## Selecting a crystal with a set minimum direct gap from crystals of space group Pm

Goal: a minimum direct gap of 2.7 eV, within 0.1 eV, among 12 crystals of space group Pm. One candidate per run, calculated with r2SCAN in GPAW. Known mean atomic mass for all candidates:

| candidate | mean atomic mass (u) |
|---|---|
| Ge6Sn2TeSe7 | 84.60 |
| Si5GeSn2 | 56.31 |
| Ti3GeO8 | 28.69 |
| AlGa2Sb3 | 88.62 |
| Zr2HfSiO8 | 43.08 |
| Si5Sn3 | 62.07 |
| Nb2VSbO10 | 37.04 |
| Al4AsP3 | 34.47 |
| Zn3PbTe2Se2 | 102.06 |
| YSc4In3N8 | 45.33 |
| SiGe4SnN8 | 39.24 |
| Al3InN4 | 31.47 |

Earlier results for crystals of space group Pm indicate that those with a higher mean atomic mass mostly have a smaller minimum direct gap, and the search uses this. First, SiGe4SnN8 is calculated. Its minimum direct gap is 2.4 eV. Too low. A candidate with a lower mean atomic mass is next, Al3InN4 (31.47 u), which gives 2.6 eV. The crystal therefore meets the target 2.7 eV, which completes the search.